Our task is to find the pressure at which LiBS2 (R3m) has a band gap of 2.381 eV, within 0.020 eV. Calculations with PBE0@PBE, run in GPAW 26.7.0, will answer it. We did not relax the structures with the same method: that step had already been done with PBE. Only the settings 0, 2, 4, 6 and 8 GPa are open to calculation, and no values in between can be tried.

Starting at 4 GPa, we find 2.533 eV. This is too high, and a single run does not tell us which way to go. A second run at 2 GPa gives 2.616 eV. Drawing a straight line through the last two results, we expect the target at roughly 7.7 GPa. We run at 8 GPa, the closest available setting, and obtain 2.375 eV. This is within the tolerance, and the search ends here after three runs.